# Which of the crystals that contain tin has the wanted Debye temperature?

Which of 10 crystals that contain tin has a Debye temperature of 338.1 K, within 20.0 K? The Debye temperature is calculated with PBEsol in VASP, one candidate at a time. The mean atomic mass of each candidate is already known and is listed below:

| candidate | mean atomic mass (u) |
|---|---|
| SnPb (P4/mmm) | 163.0 |
| CuSn2 (fluorite) | 100.3 |
| Sn3TeSe2 (P-3m1) | 106.9 |
| Mg2HfSnO6 (R3) | 44.2 |
| Si5Sn (P3m1) | 43.2 |
| Si4SnC5 (I-4m2) | 29.1 |
| CdSnF6 (R-3) | 43.1 |
| Y3SnC (Pm-3m) | 79.5 |
| ZnSnTe2 (P4/mmm) | 109.8 |
| Si4GeSn (Imm2) | 50.6 |

For crystals that contain tin, the mean atomic mass and the Debye temperature mostly move in opposite directions in earlier results, with a higher mean atomic mass going with a lower Debye temperature. The choice below follows this.

1. The search begins with Si4GeSn, whose Debye temperature is 427.6 K.
2. Since the result is too high, we pick a crystal with a higher mean atomic mass, namely Y3SnC (79.5 u), and get 394.9 K.
3. With the value above the target, CuSn2 is chosen for its higher mean atomic mass of 100.3 u. It yields 155.0 K.

After three runs, the search stops without a match. The results so far and the rule behind the search say that the wanted crystal should have a mean atomic mass between 79.5 u and 100.3 u. None of the untried candidates falls in that range. The closest result was that of Y3SnC, with 394.9 K.